The task is to find the biaxial strain in the (0001) plane at which the Fermi velocity of CoAg (R-3m) reaches 3.29 ×10⁵ m/s, within 0.01 ×10⁵ m/s, using PBEsol calculations in FLEUR. The available settings were limited to -0.8, 0, +0.8 and +1.6 %.

The first run, at 0 %, gives 3.25 ×10⁵ m/s.

Since the value is below the target and a single run gives no direction, a second run follows at -0.8 %, giving 3.29 ×10⁵ m/s.

With this value inside the tolerance, the search stops after two runs.